MgO (rock salt): setting the volume per atom by changing the biaxial strain in the (111) plane

At which biaxial strain in the (111) plane does the volume per atom of MgO (rock salt) reach 9.029 Å³, within 0.030 Å³? Calculations with LDA in Quantum ESPRESSO answer this. Only the values -1.5, 0, +1.5 and +3 % can be sampled in the calculations.

The search begins at −1.5 %, which gives 8.803 Å³.

The value is too low at this point. We moved to 0 %, since stretching a crystal usually gives it more volume. The new value is 9.023 Å³. The value is within the tolerance. No further runs are needed. The search took two runs.